Finding a crystal with a chosen maximum gap near the Fermi level among bismuth-doped crystals that contain germanium

There are 11 bismuth-doped crystals that contain germanium to choose from. We look for one with a maximum gap near the Fermi level of 0.483 eV, within 0.040 eV. The maximum gap near the Fermi level is calculated with PBE in GPAW, one candidate at a time.

The table below lists the change in volume per atom of each candidate from earlier calculations.

| candidate | crystal structure | defect | change in volume (%) |
|---|---|---|---|
| Si3Ge5 | P3m1 | Bi-doped, cell of 72 atoms | 1.242 |
| Si2Ge3SnN8 | Pm | Bi-doped, cell of 28 atoms | 3.587 |
| Si5Ge3 | Cm | Bi-doped, cell of 32 atoms | 1.875 |
| Si5Ge3C2 | C2 | Bi-doped, cell of 30 atoms | 2.822 |
| HfGeSn2O8 | Cmm2 | Bi-doped, cell of 24 atoms | 3.302 |
| SiGeSnN4 | Cm | Bi-doped, cell of 28 atoms | 2.618 |
| Si4Ge | Cm | Bi-doped, cell of 30 atoms | 1.881 |
| Si5Ge | P-3m1 | Bi-doped, cell of 36 atoms | 1.584 |
| GeO2 | P4_12_12 | Bi-doped, cell of 24 atoms | 7.995 |
| GeSiC2 | P-4m2 | Bi-doped, cell of 32 atoms | 2.810 |
| SiGeS4 | I-4 | Bi-doped, cell of 30 atoms | 5.489 |

We know something about bismuth-doped crystals that contain germanium from earlier results. Their change in volume per atom and maximum gap near the Fermi level mostly rise together. So a candidate with a larger change in volume per atom likely has a larger maximum gap near the Fermi level.

First comes Bi-doped GeO2. The calculated maximum gap near the Fermi level is 1.953 eV. The result is above the target. The next candidate should have a smaller change in volume per atom. We take Bi-doped GeSiC2, whose change in volume per atom is 2.810 %. It gives 1.415 eV. Too high. We move to a smaller change in volume per atom and choose Bi-doped Si3Ge5 (1.242 %). The result is 0.241 eV. A linear estimate from the last two results points to a change in volume per atom near 1.565 %. The closest remaining candidate is Bi-doped Si5Ge (1.584 %). The result is 0.479 eV. The value agrees with 0.483 eV within the tolerance. So this crystal is the one we wanted.